For AlN (wurtzite), the c-axis phonon-limited electron mobility at 300 K should come to 499 cm²/(V s), within 5 cm²/(V s), and the task is to find the pressure that does this. Calculations are made with PBEsol in Quantum ESPRESSO 7.5. The mobility also draws on other calculations: HSE06 bands from VASP, and GGA electron–phonon couplings from Quantum ESPRESSO. The calculations can be set up at 0, 1.5, 3, 4.5 and 6 GPa, and at no other settings.

Starting at 0 GPa, the calculation gives 555 cm²/(V s). The starting point was the extreme setting, and the value it produced was too high. Because no setting lies further out, the remaining candidates are all on one side. Running 1.5 GPa gives 529 cm²/(V s).

The straight line through the two latest points crosses the target at roughly 3.2 GPa. At 3 GPa, the nearest setting, the value is 496 cm²/(V s). With this result inside the tolerance, the search is complete after three runs.